## Locating a prescribed density within crystals that contain niobium

Among 10 crystals that contain niobium, one with a density of 3.0 g/cm³, within 0.2 g/cm³, is wanted. Calculations with MACE-MPA-0 in MACE treat one candidate at a time.

The table below lists the mean atomic masses of the candidates, which are already known.

```
candidate   structure  mean atomic mass (u)
Ta3Nb3B4C2      P-3m1                    74
NbSi4C5          P3m1                    27
Nb2ZnSe6     P4_2/mnm                    81
Li4NbO4          I4/m                    21
Li7NbO6            R3                    17
NbNO           I4_1md                    41
NbO2         fluorite                    42
ZrHfNb2Si4       Pmm2                    71
NbAl5AgW2        Fmm2                    78
Nb4CrN5          R-3m                    49
```

Earlier results for crystals that contain niobium show that those with a higher mean atomic mass mostly have a higher density. This trend guides the choice of the next candidate.

The first candidate is Nb2ZnSe6. Its density comes out as 5.6 g/cm³. The value lies above the target. A lower mean atomic mass is called for, and Nb4CrN5, at 49 u, gives 7.8 g/cm³. Against the rule of thumb, Nb4CrN5 lies further from the target than before. The mean atomic mass is therefore not the only influence. The search goes on. Since the value is too high, the next candidate should have a lower mean atomic mass. For Li7NbO6 (17 u), the result is 2.9 g/cm³. With 2.9 g/cm³, Li7NbO6 lies within the tolerance. The search ends after three runs.